Here, 12 crystals that contain gallium are candidates. One of them should have an effective electron mass of 0.255 mₑ, within 0.020 mₑ. The candidates are calculated one by one with PBE+D3(BJ), using ABINIT. Values of minimum direct gap from earlier calculations are available for all candidates. They are shown here.

| candidate | structure | minimum direct gap (eV) |
|---|---|---|
| GaInS2 | P-6m2 | 0.97 |
| Ga3InS4 | P3m1 | 1.27 |
| Ga4In4Se5S3 | P3m1 | 0.59 |
| Ga2TeSe | P3m1 | 0.32 |
| Al3Ga5Te8 | P3m1 | 0.85 |
| Al3Ga5Se8 | P3m1 | 1.22 |
| Ga4TeSe2S | R3m | 0.37 |
| Al3Ga5S8 | P3m1 | 1.97 |
| Al2GaB3N6 | Amm2 | 3.12 |
| Ga4TeSe2S | P3m1 | 0.34 |
| Ga3InSe4 | P3m1 | 0.61 |
| Ga4Te2SeS | Cm | 0.54 |

Earlier results for crystals that contain gallium show that those with a larger minimum direct gap mostly have a larger effective electron mass. This is used to guide the choice.

The first candidate is Al3Ga5S8. Its effective electron mass comes out as 0.656 mₑ. This is too high. So a crystal with a smaller minimum direct gap is taken next: Ga2TeSe, with 0.32 eV. It gives 0.076 mₑ. A linear estimate points to a minimum direct gap of about 0.83 eV. Among the remaining crystals, Al3Ga5Te8 is closest (0.85 eV). For it, 0.305 mₑ is found. A straight line through the last two results puts the target at a minimum direct gap of about 0.73 eV. Of the crystals left, Ga3InSe4 comes nearest, with 0.61 eV. It gives 0.096 mₑ. The search ends without a match. From the results so far and the search rule, the wanted crystal should have a minimum direct gap between 0.61 eV and 0.85 eV. No untried candidate falls in this range. The closest result was obtained for Al3Ga5Te8, at 0.305 mₑ.